At which pressure does the change in volume per atom of Y2GaInO6 (P-6m2) come to -3.5 %, within 0.4 %? I answered this with calculations using PBEsol in Quantum ESPRESSO. Only 4, 8, 12 and 16 GPa can be used as settings.

Starting at 4 GPa, I obtain -2.3 %. First run: an extreme setting, and the value is too high. There is nothing further out in that direction, so the search moves the other way. 8 GPa gives -4.3 %. The neighbouring settings 4 GPa and 8 GPa give results on either side of the target of -3.5 %, and no setting between them is available. Neither result lies within the tolerance. The closest is 8 GPa, with -4.3 %, and a straight line through both results meets the target near 6.4 GPa.